This entry searches 12 sheets that contain aluminium for a band gap of 1.2 eV. A deviation of 0.1 eV is accepted. Each candidate is calculated in turn with PBEsol in GPAW 26.7.0.

The mean nearest-neighbour distance of every candidate is known from earlier calculations. It is listed below.

| candidate | mean nearest-neighbour distance (Å) |
|---|---|
| Al4Ga2Se5S | 2.3990 |
| Al4GaInSe6 | 2.4547 |
| AlGa5Se3S3 | 2.3731 |
| AlTe | 2.6129 |
| AlGa3In2Se4S2 | 2.4288 |
| VAlTe2Se2 | 2.5441 |
| AlB3P4 | 1.9153 |
| Na2AlGaTe2Se2 | 2.6149 |
| TaAlTe2Se2 | 2.6099 |
| AlGa3Te4 | 2.5580 |
| Al4TeSeS2 | 2.4150 |
| Al2Ge2S5 | 2.4965 |

Among sheets that contain aluminium, a larger mean nearest-neighbour distance mostly goes with a smaller band gap. This rule comes from earlier results. It is used to pick the next candidate.

The first candidate is TaAlTe2Se2. Its band gap comes out as 0.0 eV. The result falls short. Next comes AlGa5Se3S3, with a smaller mean nearest-neighbour distance of 2.3731 Å. The calculation gives 1.9 eV. The last two results, joined by a straight line, suggest a mean nearest-neighbour distance of about 2.4603 Å. Among those left, Al4GaInSe6 (2.4547 Å) is closest, and it gives 2.0 eV. The calculation for Al4GaInSe6 did not bring the target closer. Clearly the mean nearest-neighbour distance does not decide alone. The search continues. Being too high, the result leads to AlGa3Te4, a candidate with a larger mean nearest-neighbour distance of 2.5580 Å. Its calculation gives 1.1 eV. This crystal meets the target of 1.2 eV. The search ends here.